The search covers 9 chlorine-doped crystals that contain selenium. The goal is a change in volume per atom of −0.4 % within 0.1 %, calculated for each candidate in turn with PBE+D3(BJ) in VASP.

We start from known values. The next table gives the distance to the site's neighbours of each candidate from earlier work.

\begin{tabular}{lrrr}
\hline
candidate & crystal structure & defect & mean distance to neighbours (Å) \\
\hline
Mo2SeS3 & P-3m1 & Cl-doped, cell of 36 atoms & 2.49 \\
NbWTe2Se2 & P3m1 & Cl-doped, cell of 24 atoms & 2.58 \\
ZrHfSeS3 & Pm & Cl-doped, cell of 24 atoms & 2.69 \\
W3Se2S4 & P3m1 & Cl-doped, cell of 36 atoms & 2.53 \\
Al4TeSe2S & P3m1 & Cl-doped, cell of 32 atoms & 2.62 \\
NbInTe2Se2 & P2/m & Cl-doped, cell of 24 atoms & 2.79 \\
Ga2In2Se3S & P3m1 & Cl-doped, cell of 32 atoms & 2.64 \\
Hf2Te2SeS & P3m1 & Cl-doped, cell of 24 atoms & 2.70 \\
Pt3Te2Se4 & P3m1 & Cl-doped, cell of 36 atoms & 2.64 \\
\hline
\end{tabular}

Among chlorine-doped crystals that contain selenium, those with a larger distance to the site's neighbours mostly have a larger change in volume per atom in earlier results, and this guides our choice.

For Cl-doped Al4TeSe2S, the first candidate, you obtain −0.2 %.

The value is too high. Next is Cl-doped NbWTe2Se2, whose distance to the site's neighbours of 2.58 Å is smaller, and the result is −0.4 %.

The value is close enough to −0.4 %, so this crystal is the answer.